Among 10 films that contain silver, one with a work function of 4.35 eV ± 0.05 eV is sought. Each candidate is calculated in turn, using LDA in GPAW. Mean nearest-neighbour distance from earlier calculations, by candidate:

| candidate | crystal structure | film | mean nearest-neighbour distance (Å) |
|---|---|---|---|
| CuAgF4(001) | P2_1/c | 10.6 Å | 1.8743 |
| Al4Cu2AgAu(110) | – | 8 Å, Au at the surface | 2.5757 |
| Mg9CdAg2(111) | – | 8 Å, Ag at the surface | 2.9813 |
| SrAg2Sn2(100) | I4/mmm | 9.2 Å | 2.8260 |
| Ag3Ge(11-20) | P-6m2 | 8.6 Å | 2.7078 |
| Ti2Ag(001) | I4/mmm | 11.8 Å | 2.7885 |
| Al4NiCu2Ag(110) | – | 8 Å, Ni at the surface | 2.3858 |
| Al4Cu2AgPd(110) | – | 8 Å, Pd at the surface | 2.5175 |
| Li2AgSn(110) | Heusler | 8.9 Å | 2.7906 |
| AgPtMo2(001) | – | 10 Å, Ag at the surface | 2.6865 |

For films that contain silver, earlier results indicate that work functions mostly fall as mean nearest-neighbour distances rise. Candidates are chosen accordingly.

Candidate 1, AgPtMo2(001): work function 5.22 eV. Above target. Mg9CdAg2(111), whose mean nearest-neighbour distance is larger at 2.9813 Å, gives 3.99 eV. By a linear estimate from the last two results, the target lies at about 2.8950 Å in mean nearest-neighbour distance. Next is SrAg2Sn2(100) (2.8260 Å): 4.17 eV. Linear estimate: target at mean nearest-neighbour distance ≈ 2.6707 Å. The closest remaining candidate, Ag3Ge(11-20) at 2.7078 Å, gives 4.62 eV. A straight line through the last two results puts the target at a mean nearest-neighbour distance of about 2.7787 Å. Nearest among those left: Ti2Ag(001) (2.7885 Å), giving 4.27 eV. The search ended without a match. The results so far and the search rule place the wanted mean nearest-neighbour distance between 2.7078 Å and 2.7885 Å. No untried candidate falls in that range. The closest result was for Ti2Ag(001), at 4.27 eV.